**The volume per atom of crystals that contain silicon and the choice of a candidate**

Which of 16 crystals that contain silicon has a volume per atom of 14.042 Å³, within 0.700 Å³? The volume per atom is calculated with PET-OMat-S+D3(BJ) in UPET, one candidate at a time. The table below gives the known mean atomic mass of every candidate.

```
candidate	structure	mean atomic mass (u)
MoSi2	P6_222	51
CdCu2SiTe4	Ama2	97
Ru2Si3	P-4c2	57
Hf2SiSnO8	P-1	53
Si3SnC4	P3m1	31
Fe2Si3	P-4c2	39
HfSiO4	Cmmm	45
SiS2	CdI2 type	31
Cs3La3Si2Br4	Cc	99
SiSe2	I-42d	62
Si2GeSn3N8	Pm	43
Hf2TiSiO8	I-4m2	47
SiO2	P3_221	20
CdSiN2	R3m	42
Si3N4	I-43d	20
SiO2	I4_1/amd	20
```

For crystals that contain silicon, previous results indicate that the volume per atom is mostly larger where the mean atomic mass is higher. Candidates are chosen accordingly.

Starting with MoSi2, the result is 13.072 Å³. The result falls short of the target, so the search turns to a higher mean atomic mass. With Hf2SiSnO8, whose mean atomic mass is 53 u, the value is 11.214 Å³. With Hf2SiSnO8, the value moved the wrong way, despite the guide. The mean atomic mass does not account for everything, and further candidates are calculated. As the value is below the target, Ru2Si3 is tried next, having a higher mean atomic mass (57 u). It yields 13.570 Å³. This lies within the tolerance of the target, and the crystal is the one looked for. The search ends after three runs.